## Screening of crystals that contain copper for a chosen value of the maximum zone-centre phonon frequency without LO shift

Which of 14 crystals that contain copper reaches a maximum zone-centre phonon frequency without LO shift of 464.50 cm⁻¹ within 20.00 cm⁻¹? I address this with MACE-MPA-0 calculations in MACE, one candidate after another. The following table lists the mean atomic mass of all candidates, which is known beforehand.

```
candidate	structure	mean atomic mass (u)
Co7Cu	P4/mmm	59.5
CoCuRu	P3m1	74.5
CuAg3Au8	C222	163.6
LuCoCuP2	I-4m2	71.9
CeGdCuO4	Cmcm	60.7
Cu2ReMoO6	R-3	50.5
Cu2HgSiSe4	I-42m	84.0
MgZn2CuO4	Cm	35.3
AlCu2Au	Heusler	87.8
NbCu	CsCl type	78.2
FeCu3Sb2	P4mm	81.7
SrHfCuO4	I4mm	56.2
MgCu2SiO4	P-3m1	30.4
KCu4O3	P4/mmm	42.7
```

I guide the selection by a trend seen in earlier results for crystals that contain copper: a higher mean atomic mass mostly comes with a lower maximum zone-centre phonon frequency without LO shift.

A first calculation for FeCu3Sb2 yields 178.54 cm⁻¹. The value lies below the target, so I select MgCu2SiO4, with a lower mean atomic mass of 30.4 u. I find 732.26 cm⁻¹. Drawing a straight line through the two most recent results, I place the target at a mean atomic mass of about 55.2 u. Among those left, SrHfCuO4 (56.2 u) lies nearest and gives 632.51 cm⁻¹. The value lies above the target, so I select NbCu, with a higher mean atomic mass of 78.2 u. I find 186.43 cm⁻¹. Following a straight line through the last two results, the target should lie near a mean atomic mass of 64.5 u. The closest remaining candidate, CeGdCuO4 at 60.7 u, gives 527.85 cm⁻¹. Since the value is too high, the next candidate should have a higher mean atomic mass. I take LuCoCuP2 (71.9 u), which yields 358.80 cm⁻¹. For a target of 464.50 cm⁻¹, the results so far narrow the expected mean atomic mass to the interval from 60.7 u to 71.9 u. None of the untried candidates lies within this interval, and the search therefore ends without a hit. The best result, obtained for CeGdCuO4, was 527.85 cm⁻¹.